The aim is to identify, among 10 crystals of space group R32, one with a minimum direct gap of 1.24 eV within 0.20 eV. The candidates are calculated one after the other with PBEsol in GPAW 26.7.0. The structures used here had previously been relaxed with PBE. Values of the mean atomic mass, known beforehand for every candidate, are collected in the following table.

| candidate | mean atomic mass (u) |
|---|---|
| ScGaO3 | 32.54 |
| RbBe2BO3F2 | 22.26 |
| AlGaO3 | 28.94 |
| LuScO3 | 53.58 |
| KBe2BO3F2 | 17.10 |
| BaZrAl2O6 | 37.85 |
| SrSc2SnO6 | 39.22 |
| GaInO3 | 46.51 |
| CsBe2BO3F2 | 27.53 |
| LaIn2BO6 | 47.54 |

Among crystals of space group R32, earlier results indicate that the minimum direct gap is mostly smaller where the mean atomic mass is higher. The candidates are selected with this in mind.

1. The first candidate is AlGaO3, for which a minimum direct gap of 3.81 eV is obtained.
2. To lower the result, a crystal with a higher mean atomic mass is required, and GaInO3, with 46.51 u, is selected. It gives 1.52 eV.
3. A straight line through the last two points meets the target at a mean atomic mass of about 48.66 u. The candidate nearest to this among those left is LaIn2BO6 (47.54 u), which gives 1.17 eV.

This crystal is therefore the one that was sought, and the search ends.